We ask which of 16 crystals that contain zinc has a band gap of 3.87 eV, within 0.20 eV. We compute the band gap for one candidate at a time with HSE06@PBE in GPAW. Before computing these properties, we relaxed each structure with PBEsol. The table below lists the known mean atomic mass of each candidate.

```
candidate           mean atomic mass (u)
ZnBeSe2 (R3m)                       58.1
ZnCd2F6 (Immm)                      44.9
MgZn7Cd2Te10 (Pm)                   99.1
Mg4ZnO5 (C2/m)                      24.3
ZnCdSnO4 (Pmma)                     51.5
Rb2BaZnF6 (P4/mmm)                  48.8
CdZnS2 (Pm)                         60.5
MgZn2Cd3Te6 (P31m)                 104.8
Mg3ZnSe4 (P-6m2)                    56.8
KZnSb (P-6m2)                       75.4
CdZnS2 (P-4m2)                      60.5
ZnIn2Se4 (I-42m)                    87.3
MgZnSn2O6 (R3)                      42.3
ZnP2 (P4_32_12)                     42.4
ZnCd4SeS4 (Cm)                      72.2
Zn6Te4SeS (C2)                      84.5
```

The choice of candidates follows a trend in earlier results for crystals that contain zinc. There, a higher mean atomic mass mostly comes with a smaller band gap. The first candidate is Zn6Te4SeS. Its band gap comes out as 2.00 eV. The result is too low. We therefore pick a crystal with a lower mean atomic mass: Mg3ZnSe4, at 56.8 u. It gives 1.57 eV. Mg3ZnSe4 departs from the expected trend. Its result lies further from the target. Other factors besides the mean atomic mass must matter. Since the value is below the target, we try Mg4ZnO5, with a lower mean atomic mass of 24.3 u. This gives 5.41 eV. A straight line through the last two results puts the target at a mean atomic mass of about 37.3 u. Among the remaining candidates, MgZnSn2O6 comes nearest, at 42.3 u. It gives 3.78 eV. MgZnSn2O6 yields 3.78 eV, which meets the target. The search required four runs.